This section asks which biaxial strain in the (001) plane gives ZrHf4N5 (I4/mmm) a volume per atom of 11.61 Å³, within 0.04 Å³, and answers it with PBEsol calculations in VASP. Calculations can be done at -2, -1, 0, +1 and +2 % and at no other setting.

Starting at 0 %, the result is 11.42 Å³. It is known that stretching a crystal usually gives it more volume. With the current value too low, the search continues at +2 %, which yields 11.78 Å³.

The last two runs, joined by a straight line, point to about +1.1 %. At +1 %, the nearest setting available, the result is 11.60 Å³. This is within the tolerance, and the search ends.